# Screening crystals of two elements for a target density

This search looks for a crystal with a density of 7.33 g/cm³, within 0.20 g/cm³, among 11 crystals of two elements. Each candidate is calculated separately with r2SCAN as implemented in the unnamed plane-wave code. The candidates and their known mean atomic mass are listed below.

| candidate | mean atomic mass (u) |
|---|---|
| CoSi (P2_13) | 43.5 |
| Pd2Pt (I4/mmm) | 136.0 |
| TiAl (P4/mmm) | 37.4 |
| V5Al (Cmmm) | 46.9 |
| NbMo2 (cubic Laves) | 94.9 |
| TaAl2 (P6_222) | 78.3 |
| Sc2C (I4_1/amd) | 34.0 |
| ScCd (CsCl type) | 78.7 |
| Ga2Se3 (Imm2) | 75.3 |
| AlCu3 (Pmmm) | 54.4 |
| VO2 (fluorite) | 27.6 |

Earlier results show that for crystals of two elements the density is mostly higher when the mean atomic mass is higher. The choice of candidates follows this trend.

For the first candidate, CoSi, the density comes out as 6.86 g/cm³. As the result lies below the target, V5Al is chosen next for its higher mean atomic mass of 46.9 u. It yields 5.74 g/cm³. Contrary to expectation from the mean atomic mass, the result for V5Al is further from the target. The search proceeds with the remaining candidates. With the value too low, the next choice is AlCu3, whose mean atomic mass of 54.4 u is higher. The calculation gives 7.44 g/cm³. The result agrees with the target of 7.33 g/cm³ within the tolerance, and this crystal is therefore the one that was sought.